# Locating the thickness of a film with (11-20) faces at which Al2Ni3Cu3 (R-3m) reaches a target density of states near the Fermi level

The question is which thickness of a film with (11-20) faces brings the density of states near the Fermi level of Al2Ni3Cu3 (R-3m) to 0.543 states/eV per atom, within 0.010 states/eV per atom. Calculations with PBE in VASP answer it. Runs are available only at 4.1, 6.1, 8.1 and 10.2 Å.

The first run, at 6.1 Å, gives 0.592 states/eV per atom. Above target, direction not yet known. A second run at 8.1 Å yields 0.591 states/eV per atom. Right direction, too short a step. The next run, at 10.2 Å, gives 0.543 states/eV per atom. The result lies within tolerance. Total: three runs.